Target: minimum direct gap of Si2GeSn (R3m) equal to 1.385 eV, tolerance 0.050 eV. Variable: thickness of a hydrogen-capped film with (11-20) faces. Method: MS2. Program: VASP. The crystal structures were relaxed beforehand with r2SCAN. Runs are available only at the following settings: 4.1, 6.2, 8.3 and 10.3 Å.

The initial calculation at 4.1 Å yields 2.461 eV. The first run used a setting at one end of the available range and gave a value above the target. Only settings on one side remain. The next run uses 6.2 Å and gives 1.855 eV.

Direction correct, step insufficient. Next run at 8.3 Å: 1.562 eV. The change was in the right direction but too small. Continuing to 10.3 Å gives 1.404 eV. The search is terminated: the tolerance is satisfied after four runs.